## Finding the share of Al replaced by In at which AlP (zinc blende) reaches a target bulk modulus

We want to know at which share of Al replaced by In the bulk modulus of AlP (zinc blende) comes to 68.4 GPa, allowing 1.0 GPa either way. r2SCAN calculations in GPAW will tell us. The settings you can choose from are 0, 25, 50, 75 and 100 %, and nothing in between can be run.

Starting at 50 %, we obtain 80.2 GPa. That is too high. One run does not show which way to go, so the second run is at 75 %. It gives 74.0 GPa. Fitting a straight line through the last two runs gives about 98 % for the target. The next run is therefore at 100 %, the nearest available setting, and gives 68.3 GPa. That meets the target of 68.4 GPa within the tolerance, and the search ends.